Here the question is which of 10 crystals that contain aluminium gives a shear modulus of 42.64 GPa. A deviation of 3.00 GPa is allowed. The shear modulus is calculated candidate by candidate, using PBE in GPAW. For each candidate, the formation energy has already been calculated. The values are collected below.

```
candidate           formation energy (eV/atom)
Al2CoRu (Heusler)                       -0.618
Al4P2S3 (P-6m2)                         -0.481
AlSb (wurtzite)                         -0.171
Al2CuAgO4 (P-6m2)                       -1.971
LaMgAlAu (F-43m)                        -0.493
AlInAs2 (P-4m2)                         -0.355
AlIn2As3 (P3m1)                         -0.307
YAlN2 (P3m1)                            -1.213
AlPt3 (Cu3Au type)                      -0.670
Lu2Al2InAs (Amm2)                       -0.477
```

The choice is guided by earlier results. In crystals that contain aluminium, the formation energy and the shear modulus mostly move in opposite directions. A higher formation energy points to a lower shear modulus.

The first candidate is Al2CuAgO4. Its shear modulus comes out at 67.09 GPa. The result is above the target. A crystal with a higher formation energy is needed. YAlN2 has a formation energy of -1.213 eV/atom, and it gives 42.45 GPa. This crystal meets the target of 42.64 GPa. The search is complete.